## Searching crystals of space group P3m1 that contain nitrogen for a target shear modulus

The task is to find a crystal with a shear modulus of 36.40 GPa, within 5.00 GPa, among 14 crystals of space group P3m1 that contain nitrogen. Calculations run one by one with PBEsol in the unnamed plane-wave code.

Known formation energies from earlier calculations, listed by candidate:

| candidate | formation energy (eV/atom) |
|---|---|
| AlIn3P3N | -0.13 |
| Y3Sc2InN6 | -1.54 |
| AlGa3In2N6 | -0.45 |
| TaSiN2 | -0.83 |
| Al5GaAs3N3 | -0.52 |
| HfRuN | -0.56 |
| Ta3VN2 | -0.94 |
| ScAlInN3 | -0.98 |
| ZrMoN | -0.86 |
| TiRuMo2N4 | -0.62 |
| TaVN | -0.96 |
| ZrNb2WN4 | -1.15 |
| Ga3AlN4 | -0.80 |
| ScGa5N6 | -0.74 |

Among crystals of space group P3m1 that contain nitrogen, a higher formation energy mostly goes with a lower shear modulus. This is known from earlier results. The search uses it to pick candidates.

Candidate 1 is TaVN. The calculated shear modulus is 139.31 GPa. That is too high. Next comes a crystal with a higher formation energy: AlIn3P3N, at -0.13 eV/atom. It gives 34.13 GPa. This is the crystal that was looked for. The search ends here.